### A crystal of specified band gap from crystals that contain silicon

Among 8 crystals that contain silicon, one with a band gap of 3.6 eV, within 0.1 eV, is sought. Candidates are calculated one at a time with vdW-DF-cx in SIESTA. The structures used here are those relaxed with PBEsol. The candidates, with their known mean atomic mass:

```
candidate  structure  mean atomic mass (u)
Si5GeN8          I-4                  23.2
CoRuSi2       P4/mmm                  54.0
SiGeSn2O8       Immm                  38.8
LiNi2Si     P6_3/mmc                  38.1
ZnSiO3           R32                  28.3
ZrSi5N8          I-4                  24.6
Si2SnPbO8         Pm                  42.5
Si3Ge2C3        Fmm2                  33.2
```

In earlier results for crystals that contain silicon, the band gap is mostly smaller where the mean atomic mass is higher. Candidates are chosen accordingly. First candidate: CoRuSi2, giving 0.0 eV. To bring the value up, ZnSiO3 with a lower mean atomic mass (28.3 u) is calculated next: 3.3 eV. A straight line through the last two points calls for a mean atomic mass of about 26.0 u. ZrSi5N8, whose mean atomic mass is 24.6 u, comes nearest and gives 3.3 eV. This is too low, so a crystal with a lower mean atomic mass comes next: Si5GeN8, with 23.2 u. It gives 3.6 eV. With the result inside the tolerance of the target, this crystal is the one sought. The search took four runs.